Finding a target shear modulus among crystals that contain indium

We search 9 crystals that contain indium for a shear modulus of 19.4 GPa, within 2.0 GPa. Each candidate is calculated in turn with optB88-vdW in VASP.

Earlier calculations give the volume per atom of each candidate. The table lists these values.

| candidate | structure | volume per atom (Å³) |
|---|---|---|
| InP | wurtzite | 26.37 |
| InMo3 | P4/mmm | 17.24 |
| YIn3 | Cu3Au type | 25.00 |
| InSb | zinc blende | 36.20 |
| Ga2InSbAs2 | P3m1 | 27.65 |
| Ta3In | P4/mmm | 18.97 |
| InN | rock salt | 13.00 |
| InP | zinc blende | 26.38 |
| LiInAg2 | Heusler | 18.16 |

Earlier results for crystals that contain indium show that those with a larger volume per atom mostly have a lower shear modulus. This guides the choice of candidate. We start with InP (wurtzite). The calculated shear modulus is 29.9 GPa. This is too high. So a crystal with a larger volume per atom is next: InP (zinc blende), with a volume per atom of 26.38 Å³. It gives 30.2 GPa. For InP (zinc blende), the value moved away from the target, contrary to the rule of thumb. The volume per atom alone does not decide the result. We continue. Since the result is too high, Ga2InSbAs2 comes next. Its volume per atom of 27.65 Å³ is larger. The calculation gives 28.0 GPa. This lies above the target. We therefore try InSb, whose volume per atom is larger, at 36.20 Å³. Its result is 18.4 GPa. The crystal matches the target within the tolerance. The search ends.